This section describes a search among 13 crystals of space group Immm for a density of 6.67 g/cm³, allowing 0.20 g/cm³. Candidates are calculated one at a time with r2SCAN in the unnamed plane-wave code. The known values of the mean atomic mass for all candidates are collected in the table below.

```
candidate  mean atomic mass (u)
In3SbTe2                  120.2
WB4                        45.4
YSc2In2N5                  47.8
Ti2CrN3                    31.6
Ba2PdO3                    71.5
Pb3Se2S                   135.3
PtRu2                     132.4
Zr2HfO6                    50.8
Sr2PdO3                    54.9
Zr2GeO6                    39.0
IrW3O8                     72.6
CoNi4Si10                  38.3
Y3Al2N5                    39.1
```

Among crystals of space group Immm, a higher mean atomic mass mostly goes with a higher density, as earlier results show. This tells us which candidates to try first. We begin with Y3Al2N5, whose density comes out at 5.21 g/cm³. We are below the target, so a crystal with a higher mean atomic mass comes next. For Sr2PdO3, with 54.9 u, the value is 6.05 g/cm³. From a straight line through the two latest results, the target should be near a mean atomic mass of 66.6 u. The nearest candidate left is Ba2PdO3, at 71.5 u, with a result of 6.78 g/cm³. With this value inside the tolerance, the search is complete after three runs, and this crystal is the one sought.